For CoSi2 (fluorite), I'm looking for the shear strain between [110] and [001] that gives a minimum optical phonon frequency of 330.4 cm⁻¹ ± 0.9 cm⁻¹, using LDA in CP2K. The settings we could run are 0, +2.25, +4.5 and +6.75 %. Nothing in between was computed.

Run 1 at 0 % comes out at 342.2 cm⁻¹.

First run: an extreme setting, and the value is too high. There is nothing further out in that direction, so the search moves the other way. +2.25 % gives 336.8 cm⁻¹.

The last two runs, joined by a straight line, hit the target at roughly +4.9 %. +4.5 % is the nearest setting I can use, and it gives 331.0 cm⁻¹.

Done. At +4.5 % the result is 331.0 cm⁻¹, within range of 330.4 cm⁻¹, after three runs.